## Point defects in crystals that contain molybdenum with a given substitution energy

Which of 12 point defects in crystals that contain molybdenum has a substitution energy of 0.46 eV, within 0.10 eV? The substitution energy is calculated with rev-vdW-DF2 in Quantum ESPRESSO, one candidate at a time.

Earlier calculations provide the distance to the site's neighbours for all candidates, as shown here.

```
candidate   crystal structure                                                             defect  mean distance to neighbours (Å)
Mo2Te2SeS                P3m1                                         Bi-doped, cell of 24 atoms                             3.11
WMoTe3Se                P-3m1                                         Cl-doped, cell of 36 atoms                             2.49
Mo4Te5S3                 P3m1                                         Se-doped, cell of 36 atoms                             2.55
WMo3Te4S4                P3m1                                         Br-doped, cell of 36 atoms                             2.62
TaMoTe2S2               P-6m2                                         Sc-doped, cell of 24 atoms                             2.57
NbWMo2Se8               P-6m2                                          S-doped, cell of 36 atoms                             2.43
MoTe2                P6_3/mmc  W-doped, +2% biaxial strain in the (0001) plane, cell of 24 atoms                             2.75
TiMoTe3Se                P3m1                                         Br-doped, cell of 24 atoms                             2.66
TaMoS4                  P-6m2                                         Sb-doped, cell of 24 atoms                             2.93
Mo2Te3Se                 P3m1                                         Sb-doped, cell of 24 atoms                             2.74
TaMoTe2Se2              P-6m2                                         Bi-doped, cell of 24 atoms                             2.91
WMoTe2Se2               P-6m2                                          V-doped, cell of 24 atoms                             2.52
```

In earlier results for point defects in crystals that contain molybdenum, those whose distance to the site's neighbours is larger mostly have a higher substitution energy. The selection follows this rule, restricted to point defects in crystals that contain molybdenum. The search begins with V-doped WMoTe2Se2, whose substitution energy comes out at −0.50 eV. The result falls short of the target. Next is Br-doped WMo3Te4S4, whose distance to the site's neighbours is larger at 2.62 Å, and it gives 0.39 eV. Target reached: Br-doped WMo3Te4S4 gives 0.39 eV, after two runs in total.